# Finding a wanted formation energy among crystals that contain vanadium

Which of 12 crystals that contain vanadium has a formation energy of −2.16 eV/atom, within 0.08 eV/atom? You calculate the formation energy for one candidate at a time with PBE in SIESTA.

For each candidate you already know the mean atomic mass, as listed here.

\begin{tabular}{lrr}
\hline
candidate & structure & mean atomic mass (u) \\
\hline
ScTi6V & P-6m2 & 47.9 \\
Hf2VWSi4 & Pmmm & 88.0 \\
HfNb2VC4 & R3m & 57.9 \\
V2O5 & Cmmm & 26.0 \\
VPt7Si5Ge3 & Pm & 110.9 \\
ZrVSi & P4/nmm & 56.8 \\
NbVC2 & P4/mmm & 42.0 \\
VCrO3 & R3 & 30.2 \\
V5WN6 & C2/m & 43.5 \\
Ba2VAlSe6 & P4/mmm & 82.6 \\
TiNbVN3 & C2/m & 39.0 \\
K2La2V3O10 & I4/mmm & 39.3 \\
\hline
\end{tabular}

Among crystals that contain vanadium, those with a higher mean atomic mass mostly have a higher formation energy in earlier results, and this guides our choice.

1. The first candidate is ScTi6V, and its formation energy comes out as 0.09 eV/atom.
2. To bring the value down, you take V2O5, with a lower mean atomic mass (26.0 u), and obtain −2.31 eV/atom.
3. Joining the last two results by a straight line, you expect the target at a mean atomic mass of about 27.4 u. You pick VCrO3, at 30.2 u, and get −2.15 eV/atom.

That matches the target of −2.16 eV/atom, and the search ends after three runs.